The biaxial strain in the (001) plane giving a maximum zone-centre phonon frequency without LO shift of 638.29 cm⁻¹ ± 3.00 cm⁻¹ for LuScBr2O2 (P4mm) is sought. Runs are made with PBE+D3(BJ) in VASP. No settings other than -3.6, -2.4, -1.2 and 0 % can be run.

The first run is made at 0 %. Result: 581.72 cm⁻¹. The first run was made at an end of the available range and gave a value that was too low, so only settings on one side remain. −2.4 % was run next and gave 620.51 cm⁻¹. By a straight line through the two latest results, the target lies at about −3.5 %. The run at −3.6 %, nearest to it, gives 640.13 cm⁻¹. The result lies within the tolerance of the target, so the search was ended after three runs.